Among 10 crystals that contain selenium, a crystal with a band gap of 1.7 eV (tolerance 0.1 eV) was sought. Each candidate was calculated in turn with HSE06@PBE in GPAW. All calculations used structures previously relaxed at the r2SCAN+D3(BJ) level.

The candidates and their known mean atomic mass were as follows.

\begin{tabular}{lr}
\hline
candidate & mean atomic mass (u) \\
\hline
GeSn2Se5S (Cm) & 81.89 \\
ZrHfSe4 (C2/m) & 97.60 \\
Al3Ga5Se8 (P3m1) & 66.33 \\
Al2Ga2Se3S (P3m1) & 57.80 \\
In4Se3S (Cm) & 91.03 \\
Al8Se7S (Pm) & 50.04 \\
WMoSe3S (P2\_1/m) & 91.46 \\
W2Se3S (Pmm2) & 106.11 \\
W4TeSe4S3 (P3m1) & 106.25 \\
MoSeS (P-6m2) & 68.99 \\
\hline
\end{tabular}

Previous results for crystals that contain selenium had shown that a higher mean atomic mass was mostly accompanied by a smaller band gap, and the next pick was based on this. The initial candidate, WMoSe3S, yielded a band gap of 1.3 eV. Too low. The next candidate, MoSeS, had a lower mean atomic mass (68.99 u) and gave 1.1 eV. The result for MoSeS moved away from the target, contrary to the rule of thumb, so the mean atomic mass was not all that counted. The search continued. Since the value fell short of the target, Al8Se7S was chosen for its lower mean atomic mass of 50.04 u. The result was 1.9 eV. A straight line through the last two results put the target at a mean atomic mass of about 54.78 u. Of the remaining candidates, Al2Ga2Se3S came nearest (57.80 u) and gave 1.8 eV. This crystal satisfied the criterion, and the search was closed.